At which biaxial strain in the (001) plane does the mean nearest-neighbour distance of SrPd2As2 (I4/mmm) reach 2.709 Å, within 0.001 Å? Runs with PBEsol in GPAW answer this. The choice is limited to 0, +1, +2 and +3 %, since calculations are possible at these settings and at no others.

The search begins at 0 %, with a result of 2.694 Å. It is known that stretching a crystal usually moves its atoms apart. Because the current value is too low, the next run used +1 % and obtained 2.701 Å. A linear estimate puts the target at roughly +2.1 %, so the next run is at +2 %, the closest setting. It gives 2.706 Å. The last two runs, joined by a straight line, point to about +2.6 %. At +3 %, the nearest available setting, the result is 2.709 Å. That result is within the tolerance, and the search stops after four runs.